**Required biaxial strain in the (0001) plane for a given in-plane stress of Mo4Se7S (P3m1)**

For Mo4Se7S (P3m1) I looked for the biaxial strain in the (0001) plane that gives an in-plane stress of 2.0 GPa, accepting a deviation of up to 0.4 GPa. The calculations were done with rev-vdW-DF2 in VASP. Only the following settings can be run: -2, -1, +1 and +2 %.

My first setting was −1 %, which gives −2.3 GPa. It is known that more stretching needs more tensile stress. The value I have is too low, so I stepped to +1 % on the appropriate side and obtained 2.1 GPa. That meets the target within tolerance. I ended the search after two runs. For exactly 2.0 GPa, interpolation between the runs gives roughly +0.95 %.